To find the pressure that gives AsCl5 (C2/m) a minimum direct gap of 1.977 eV (within 0.005 eV), I ran a series of TASK calculations in GPAW 26.7.0. Before these calculations, the structures had been relaxed with a different method, HSE06+D3. Runs can be set up at 0, 0.5, 1, 1.5 and 2 GPa, but not at any setting other than these.

At 0 GPa the result is 1.894 eV. At an end of the range, the first value was too low. There is nothing further out to try, so the search steps inward to 1 GPa, where the value is 1.956 eV. Fitting a straight line to the last two runs gives roughly 1.34 GPa. Taking the nearest available setting, 1.5 GPa, the result is 1.976 eV. That counts as a match for the target, and the search is finished after three runs.